Candidates: 13 crystals of space group P-3m1. Target maximum zone-centre phonon frequency without LO shift: 154 cm⁻¹, within 20 cm⁻¹. Method: PBE in CP2K 2026.2, one candidate at a time. The table lists the volume per atom for each candidate. The values come from earlier calculations.

| candidate | volume per atom (Å³) |
|---|---|
| Pb3Se2S | 29.2 |
| SrCd2P2 | 24.7 |
| Al2CuAg | 17.4 |
| ScGa2InO6 | 11.8 |
| Ge2PbSe3 | 25.2 |
| CaCd2P2 | 22.8 |
| Hf2As2S | 24.3 |
| WMoN2 | 10.1 |
| ScGaAu2Se4 | 26.0 |
| Cd2PbSe3 | 25.8 |
| TlAu3O2 | 22.6 |
| Hf2SN2 | 14.2 |
| InAuSn2 | 27.8 |

Among crystals of space group P-3m1, a larger volume per atom mostly goes with a lower maximum zone-centre phonon frequency without LO shift. Earlier results show this. The choice of candidate follows it. The first candidate is CaCd2P2. Its maximum zone-centre phonon frequency without LO shift comes out at 242 cm⁻¹. The value lies above the target. A candidate with a larger volume per atom is needed. Cd2PbSe3, at 25.8 Å³, gives 152 cm⁻¹. The result matches 154 cm⁻¹. This crystal is the answer.